Controlling the lattice parameter b of MgZn3O4 (Pm) with the pressure: a worked exercise

The lattice parameter b of MgZn3O4 (Pm) depends on the pressure. We look for the pressure at which it equals 3.2623 Å, within 0.0030 Å. All runs use PBE in Quantum ESPRESSO. Only the settings 0, 2, 4, 6 and 8 GPa are available for the calculations.

At 0 GPa, the calculation gives 3.2923 Å. We have a value that is too high. It is known that pressure usually shortens the lattice parameters. That points the search toward 2 GPa. With 2 GPa we obtain 3.2768 Å. The linear estimate is 3.9 GPa. Of the available settings, 4 GPa is nearest. It yields 3.2625 Å. That completes the search. The answer is 4 GPa, with a value of 3.2625 Å, after three runs.

The table that follows repeats each run described above. The runs are given in the order in which they were made.

| pressure (GPa) | b (Å) |
|---|---|
| 0 | 3.2923 |
| 2 | 3.2768 |
| 4 | 3.2625 |